We looked for a crystal among 12 crystals of space group P-1 whose shear modulus is 21.96 GPa, within 0.70 GPa, calculating one candidate at a time using PET-MAD-S 1.6+D3(BJ) in UPET.

The table lists the formation energy of the candidates, as obtained in earlier calculations.

```
candidate         formation energy (eV/atom)
HgH4C3I2N                             -0.223
ZrHf3Se8                              -1.555
Re3S4Cl                               -0.771
Bi6Te3Se4S2                           -0.366
HgH4C3NCl2                            -0.300
YScN2                                 -2.123
Cd3Br2Cl4                             -1.360
H6Se4C13                               0.206
SnAs2H22C16Br6F2                      -0.277
HgH4C3NF2                             -0.504
Hg4Se3S                               -0.247
HgH4C3Br2N                            -0.269
```

Among crystals of space group P-1, a higher formation energy has mostly gone with a lower shear modulus in earlier results, and the search uses this.

A first calculation for HgH4C3I2N yields a shear modulus of 4.25 GPa. The result lies below the target. We therefore moved to a lower formation energy and tried HgH4C3NF2 (-0.504 eV/atom), which gives 8.89 GPa. A linear estimate from the last two results points to a formation energy near -1.296 eV/atom. The closest remaining candidate is Cd3Br2Cl4, at -1.360 eV/atom, which yields 10.88 GPa. Since the value is too low, the next candidate should have a lower formation energy. That is ZrHf3Se8, at -1.555 eV/atom, and it yields 22.41 GPa. So this is the crystal we were after, and no further candidates need checking.